# Picking a crystal by mean nearest-neighbour distance among crystals of space group Imm2

We search 12 crystals of space group Imm2 for a mean nearest-neighbour distance of 2.557 Å, within 0.040 Å, using MACE-MPA-0+D3(BJ) calculations in MACE 0.3.16, one candidate after another.

Each candidate's mean atomic mass is given below. It does not need to be calculated:

```
candidate	mean atomic mass (u)
Zn3Be2O5	29
SrSc2HfO6	45
TiAl2PbO6	41
CdHg4Te5	155
SiGeSn2O8	39
MgAl2Ga2CdO8	33
CdHg4Te4S	146
LiNO2	13
AlIn4As5	86
W3MoS8	75
BeHg4Te5	145
TaNbN2	75
```

In earlier results for crystals of space group Imm2, crystals with a higher mean atomic mass mostly show a larger mean nearest-neighbour distance. That is the rule used here to select candidates.

The search begins with CdHg4Te5, whose mean nearest-neighbour distance is 2.836 Å.

That is too high, so the next candidate should have a lower mean atomic mass: BeHg4Te5, with 145 u. It gives 2.667 Å.

Since the result is too high, we pick a crystal with a lower mean atomic mass, namely AlIn4As5 (86 u), and get 2.569 Å.

This crystal matches the target of 2.557 Å within the tolerance, so it is the one we were looking for.